## Crystals of space group P-6m2: looking for a chosen elastic constant C44

We look for a crystal with an elastic constant C44 of 160 GPa, give or take 5 GPa, among 12 crystals of space group P-6m2. The elastic constant C44 is computed for one candidate after another, with PET-OMat-S in UPET 0.3.1.

Below is the volume per atom of each candidate, as found in earlier calculations.

| candidate | volume per atom (Å³) |
|---|---|
| ZrVCo6Ge5 | 13.1 |
| La2ZnP2Te | 33.6 |
| Al2NiCu | 13.0 |
| AlInFe2Cu2 | 13.9 |
| ScZnSi | 17.0 |
| HfNbAl3C4 | 11.6 |
| ZrHfNi6 | 13.0 |
| Ir9Mo | 14.7 |
| SiGe | 22.0 |
| Pd4SiGe | 14.9 |
| Nb5VN6 | 10.6 |
| HfW5N6 | 10.5 |

In earlier results for crystals of space group P-6m2, the ones whose volume per atom is larger mostly have an elastic constant C44 that is lower, so the volume per atom is a useful guide here.

Our first calculation is for ZrVCo6Ge5 and gives 70 GPa.

That is too low, so a crystal with a smaller volume per atom is next: HfW5N6, whose volume per atom is 10.5 Å³. It gives 161 GPa.

This crystal meets the requirement, which finishes the search after two runs.